The aim is the biaxial strain in the (10-10) plane at which AlGaCu2O4 (P-3m1) has a volume per atom of 10.314 Å³, to within 0.030 Å³. Calculations use LDA+U in SIESTA 5.4.2. The available settings are 0, +1.2, +2.4 and +3.6 %. No other setting can be run.

At 0 %, the first calculation gives 10.149 Å³. It is known that stretching a crystal usually gives it more volume. Because the current value is too low, the next run used +2.4 % and obtained 10.485 Å³. The last two runs, joined by a straight line, point to about +1.2 %. At +1.2 %, the nearest available setting, the result is 10.315 Å³. That result is within the tolerance, and the search stops after three runs.